Finding the pressure that gives Fe5Co2Ni2Pd (P4/mmm) a chosen volume per atom

The question is at which pressure the volume per atom of Fe5Co2Ni2Pd (P4/mmm) reaches 11.643 Å³, within 0.020 Å³. Calculations with PBE in VASP answer it. Only the settings 0, 2, 4 and 6 GPa are available for runs.

The search starts at 2 GPa. The value there is 11.869 Å³. The result up to now is too high. The relevant fact is that pressure lowers the volume per atom. This points toward 6 GPa. At 6 GPa the value is 11.636 Å³.

This meets the target. The answer is 6 GPa, with a value of 11.636 Å³. The search took two runs. Interpolation between the runs puts exactly 11.643 Å³ at about 5.88 GPa.